## Finding the biaxial strain in the (0001) plane that gives SrCa2As2 (P-3m1) a target mean nearest-neighbour distance

Calculations with r2SCAN, done in the unnamed code, are used to find the biaxial strain in the (0001) plane at which the mean nearest-neighbour distance of SrCa2As2 (P-3m1) comes to 2.958 Å, within a tolerance of 0.004 Å. For reference, the available settings are -2.4, -1.2, 0, +1.2 and +2.4 %, and no others.

A first run is made at 0 %. The result is 2.990 Å. The value so far is too high. Since stretching a crystal usually moves its atoms apart, the next run moves to −2.4 %, which gives 2.946 Å. A linear estimate from the last two runs puts the target near −1.7 %. The closest setting that can be used is −1.2 %, and it gives 2.968 Å. Between −2.4 % and −1.2 %, two adjacent settings, the result passes the target of 2.958 Å without landing within the tolerance. The nearer one is −1.2 %, which gives 2.968 Å. A linear estimate places the target at about −1.7 %.